# Search among crystals of four elements for a given volume per atom

With PBE+D3(BJ) in the unnamed plane-wave code, 13 crystals of four elements are calculated one at a time until a volume per atom within 0.70 Å³ of 32.15 Å³ is found. For each candidate the mean atomic mass is known in advance. The table gives these values.

| candidate | structure | mean atomic mass (u) |
|---|---|---|
| WMoSe2S2 | Cm | 83.64 |
| As2SeSCl2 | P2_1/m | 55.30 |
| HfTiSe2S2 | P2/m | 74.74 |
| KCuH2O2 | C2 | 22.78 |
| VMnSe2S2 | P-6m2 | 54.66 |
| Bi2Sb2Te5Se | Pm | 137.85 |
| ZnBeTeSe | Pmm2 | 70.24 |
| ScBiS2O | P4/nmm | 66.81 |
| Al2B2SbN3 | Pmm2 | 29.92 |
| Bi3SbTe5S | Cm | 141.88 |
| Bi2SBr2O | P-4m2 | 104.30 |
| Li3AgAuF5 | Imm2 | 42.07 |
| GeSnSe3S | Cm | 76.72 |

Earlier results for crystals of four elements show that those with a higher mean atomic mass mostly have a larger volume per atom. This guides the choice of candidates.

First to be calculated is VMnSe2S2, with 17.29 Å³.

The result falls short of the target. The next candidate therefore has a higher mean atomic mass: Bi3SbTe5S (141.88 u), which gives 32.19 Å³.

This crystal meets the target of 32.15 Å³, which concludes the search after two runs.